To find the biaxial strain in the (001) plane at which Mg4ZnO5 (I4/m) has a minimum direct gap of 3.730 eV (within 0.020 eV), I ran a series of PBEsol calculations with Quantum ESPRESSO 7.5. The choice is restricted to -2, -1, 0, +1 and +2 %, since those are the only settings at which runs can be made.

The search begins at 0 %, which gives 3.878 eV.

The result lies above the target, and a second run at +1 % is needed to see which way the value moves. It comes out at 3.741 eV.

That falls within the tolerance, so no further runs are needed.